For Cu3Sn (P6_3/mmc), we look for the share of Cu replaced by Mn that gives a distance to the site's neighbours of 2.6908 Å within 0.0020 Å. Each run is a calculation with PBEsol in the unnamed plane-wave code. The setup permits calculations at 0, 5.56, 8.33 and 16.67 %, and no other values can be chosen.

A first calculation is made at 8.33 %. The result is 2.6967 Å. This lies above the target. A second run at 5.56 % is needed to establish the direction, and it gives 2.6949 Å. The value moved toward the target without reaching it. Continuing in the same direction, 0 % gives 2.6865 Å. The search ends without a setting that meets the tolerance. Between the neighbouring settings 0 % and 5.56 % the result passes the target of 2.6908 Å, yet both results lie outside the tolerance. The best available is 5.56 %, which gives 2.6949 Å, and a straight-line estimate puts the target at about 2.8 %.